This section locates, by PBEsol calculations in Quantum ESPRESSO, the biaxial strain in the (0001) plane for which the elastic constant C33 of GaInN2 (P3m1) equals 369.43 GPa within 3.00 GPa. Calculations are available only at -3, -2, -1 and 0 %.

Starting at -1 %, we obtain 328.67 GPa.
Since the result falls short of the target and the direction of change is not yet known, a second run follows at 0 %, yielding 309.52 GPa.
A straight line through the two most recent points meets the target near -3.1 %. The run at -3 %, the nearest possible setting, yields 369.56 GPa.
The result meets the target of 369.43 GPa within the tolerance, ending the search after three runs.